To find which of 12 crystals that contain calcium reaches a bulk modulus of 69.62 GPa (within 2.00 GPa), I calculated candidates one after the other using WC in SIESTA.

For each candidate, the mean nearest-neighbour distance is known from previous calculations:

```
candidate          mean nearest-neighbour distance (Å)
CaCuSe2 (P4/mmm)                                 2.580
SrCa2PbO (P4/mmm)                                2.651
CaTl (CsCl type)                                 3.330
CaPbF4 (R-3m)                                    2.379
Ca3SbN (Pm-3m)                                   2.604
SrCaPI (P4/mmm)                                  3.062
SrCaPBr (P4/mmm)                                 2.933
CaCuS2 (P4/mmm)                                  2.450
SrCaPCl (P4/mmm)                                 2.858
CaIn2C2 (P2/m)                                   2.275
CaMg2Sb2 (P-3m1)                                 2.935
CaAl2C2 (P2/m)                                   2.091
```

The guide here was a trend from earlier results for crystals that contain calcium, in which a larger mean nearest-neighbour distance mostly comes with a lower bulk modulus. SrCaPCl came first and gave 44.20 GPa. Too low, so I picked CaCuS2, whose mean nearest-neighbour distance of 2.450 Å is smaller. Its result was 70.83 GPa. That matches the target of 69.62 GPa, so the search among the crystals ended here after two runs.